Sought: one of 13 crystals that contain sulfur with a band gap of 3.2 eV, within 0.1 eV. Candidates are calculated one at a time with LDA in VASP 6.6.1. All calculations used structures relaxed earlier with r2SCAN.

Each candidate is listed with its known mean atomic mass:

```
candidate  structure  mean atomic mass (u)
In2SeS        P4/mmm                    85
Cd3Se2S         P3m1                    88
Sr2SO           Pmma                    56
Cd4Te2SeS       P3m1                   102
In2TeS          Ima2                    97
LaSO            Cmce                    62
MgS        NiAs type                    28
Mg3SeS2         Cmcm                    36
TiWMoSnS8        P-1                    59
Zn2SO         Pmc2_1                    45
SnPbSeS       P4/mmm                   109
HfTiSi2S8      I-4m2                    45
LiIn2BiS2      I-4m2                    85
```

Within crystals that contain sulfur, earlier results show mean atomic mass and band gap mostly moving in opposite directions, a higher mean atomic mass with a smaller band gap. This guides the search.

1. Starting with Mg3SeS2 gives a band gap of 2.9 eV.
2. The value falls short of the target, so the next candidate has a lower mean atomic mass. MgS, at 28 u, gives 3.2 eV.

That is close enough to the target, and this crystal is the one looked for.